The task is to find which of 9 crystals of space group P-6m2 has a band gap of 1.121 eV, within 0.040 eV. We calculate the band gap one candidate at a time with LDA in GPAW 26.7.0 with local orbitals. A prior r2SCAN+rVV10 relaxation fixes the structures used here.

The following table gives the mean atomic mass of every candidate.

```
candidate  mean atomic mass (u)
Ga2SeS                     62.6
ScPbPI2                   107.4
CdPbS2                     95.9
MgPbS2                     73.9
YPbPI2                    116.2
HgPbS2                    118.0
SiC                        20.0
TaW3Se8                   113.7
ReWTe4                    146.7
```

The choice draws on earlier results for crystals of space group P-6m2: where the mean atomic mass is higher, the band gap is mostly smaller. Starting with MgPbS2, we obtain 0.000 eV. That is too low, so the next candidate has a lower mean atomic mass: SiC, at 20.0 u. It gives 1.654 eV. Too high. The next choice is Ga2SeS, with a higher mean atomic mass of 62.6 u, and it returns 0.959 eV. After three runs, the search stops with no hit. The rule that guides it points to a mean atomic mass from 20.0 u to 62.6 u, and the remaining candidates all lie outside that window. Ga2SeS comes closest, with 0.959 eV.